**Finding the pressure that gives Mg (hcp) a chosen lattice parameter a**

For Mg (hcp), the lattice parameter a depends on the pressure. The search seeks a lattice parameter a of 3.159 Å, within 0.010 Å. The calculations use the unnamed code with PBEsol. Calculations are available only at 0, 2, 4, 6 and 8 GPa.

A first calculation at 0 GPa yields 3.189 Å.
So far the value was too high. The search moved to 4 GPa because pressure usually shortens the lattice parameters. This run gave 3.095 Å.
The last two runs define a straight line. It meets the target at about 1.3 GPa. The next run is at 2 GPa, the nearest setting. The result is 3.138 Å.
No available setting met the tolerance. The target of 3.159 Å lies between the results for 0 GPa and 2 GPa, but neither is close enough. The closer result came from 2 GPa, with 3.138 Å. A straight line between the two results reaches 3.159 Å at about 1.2 GPa.